ZrSiC2 (R3m), maximum zone-centre phonon frequency without LO shift. Want 741.46 cm⁻¹, within 1.00 cm⁻¹. Will scan biaxial strain in the (0001) plane. PBE calculations in VASP. The available settings are 0, +1.5, +3 and +4.5 %. Nothing in between can be run.

Initial setting 0 %. Got 748.69 cm⁻¹. The first run used the setting at one end of the range. Its value was too high. Only settings on one side are left, so +1.5 % is next. It gives 740.84 cm⁻¹. The result is within the tolerance. The search is finished after two runs. Interpolation puts exactly 741.46 cm⁻¹ at roughly +1.38 %.